Search for the pressure at which Cl (Cmce) reaches a given density

Task: find the pressure at which the density of Cl (Cmce) reaches 2.74 g/cm³, within 0.05 g/cm³. Each run calculates the density with HSE06+D3 in VASP. Calculations can be run at 0, 1.5, 3 and 6 GPa and at no other settings.

The search starts at 0 GPa with a result of 1.86 g/cm³. With the value too low, the search moves toward 1.5 GPa because pressure raises the density. That run gives 2.26 g/cm³.

From a straight line through the last two results, the target lies near 3.3 GPa. At 3 GPa, the closest available setting, the result is 2.48 g/cm³. A straight line through the last two runs reaches the target at about 4.8 GPa. The nearest available setting, 6 GPa, gives 2.77 g/cm³. The tolerance is met, which completes the search after four runs.